The formation energy as a selection criterion for crystals of space group R3m

The task is to find, among 10 crystals of space group R3m, one with a formation energy of −3.038 eV/atom ± 0.100 eV/atom. Candidates are calculated one after another with SevenNet-l3i5 in SevenNet.

As a guide, the mean atomic mass of each candidate, already known, is listed in the following table.

| candidate | mean atomic mass (u) |
|---|---|
| CaTiO3 | 27 |
| GaInSbP | 84 |
| GaPd5Pb | 116 |
| Si12SnPbC2 | 43 |
| In2SbP | 96 |
| K2Ba3Sr3 | 94 |
| HfSi3O8 | 33 |
| InCuO2 | 53 |
| Ti2AlN | 34 |
| Zn7SeS6 | 52 |

Among crystals of space group R3m, a higher mean atomic mass has mostly gone together with a higher formation energy in earlier results. The search uses this as a guide.

Starting with InCuO2, the calculated formation energy is −0.882 eV/atom. The result lies above the target, which points to a lower mean atomic mass. The next candidate is CaTiO3, with 27 u, and it gives −3.092 eV/atom. The search stops at CaTiO3, whose value of −3.092 eV/atom is close enough to −3.038 eV/atom. It took two runs.